Task: find the share of S replaced by Se at which the transverse speed of sound of BaS (rock salt) reaches 2.140 km/s, within 0.020 km/s. Calculations with PBE in SIESTA answer this. Runs are possible only at 0, 25, 50, 75 and 100 %.

At 0 %, the result is 2.457 km/s. The first run already used a setting at the end of the range, and its value came out too high. That leaves only the settings on one side of it, so the next run uses 50 %. It gives 2.280 km/s. From a straight line through the last two points, the target lies near 90 %. At 100 %, the nearest setting, the result is 2.132 km/s. This is close enough to 2.140 km/s. The search is complete.